Target: density of states near the Fermi level of NbReSi4 (C2/m) equal to 0.392 states/eV per atom within 0.030 states/eV per atom, varying thickness of a film with (100) faces. Method PBE, code Quantum ESPRESSO 7.5. There are no runs outside 4, 7.9, 11.9 and 15.8 Å, so intermediate settings cannot be checked.

The initial calculation at 4 Å gives 1.005 states/eV per atom. Too high at the extreme setting means the remaining settings are all on one side. The next run uses 7.9 Å and returns 0.576 states/eV per atom. Right direction, too short. Going further, to 15.8 Å, gives 0.389 states/eV per atom. That is within the tolerance of the target, so the search stops here after three runs.